The target is a volume per atom of 8.926 Å³ for Mg3ZnO4 (P4/mmm), within 0.040 Å³, and the setting to find is the pressure. The runs used PBEsol in the unnamed code. The available settings for runs are 0, 5, 10 and 20 GPa, and no others.

Starting at 0 GPa gives 9.450 Å³. The value so far is too high. Since pressure lowers the volume per atom, the next run was 5 GPa, which gave 9.184 Å³. A linear estimate through the last two runs gives about 9.8 GPa. 10 GPa is the nearest setting there, with 8.952 Å³. The result is within the tolerance. The search is finished after three runs.